This search goes through 14 sheets that contain bromine to find one whose ionisation energy is 6.1 eV, within 0.1 eV. Candidates are run one at a time with HSE06 in VASP. Before these calculations, the structures had been relaxed with PBE+D3(BJ).

The following table gives the band gap for each candidate, as obtained in earlier calculations.

| candidate | form | band gap (eV) |
|---|---|---|
| ZrBrN | single layer | 2.64 |
| GaCuBr4 | 3 layers | 1.58 |
| TiBrN | single layer | 1.62 |
| Nb3Br8 | 2 layers | 0.32 |
| AuBr | single layer | 2.99 |
| MgBr2 | 2 layers | 5.90 |
| NbSe2Br2 | 2 layers | 1.87 |
| CdBr2 | 2 layers | 4.28 |
| SbBrO | 2 layers | 2.40 |
| SbBr3 | 2 layers | 3.06 |
| NbIBrO | single layer | 1.88 |
| MgGeBr6 | single layer | 2.62 |
| LiCuBr2 | single layer | 4.13 |
| Mg2BrCl3 | 2 layers | 6.76 |

Earlier results for sheets that contain bromine show that those with a larger band gap mostly have a higher ionisation energy. This guides which candidate to try next. First up is NbSe2Br2, with a result of 5.8 eV. The target lies above this result, so the search continues with SbBrO, which has a larger band gap of 2.40 eV. It yields 7.3 eV. The linear estimate from the last two results is a band gap of about 1.98 eV. We take NbIBrO, the nearest candidate left with 1.88 eV, and obtain 6.1 eV. Its result is within the tolerance, so the search stops here with this crystal as the answer.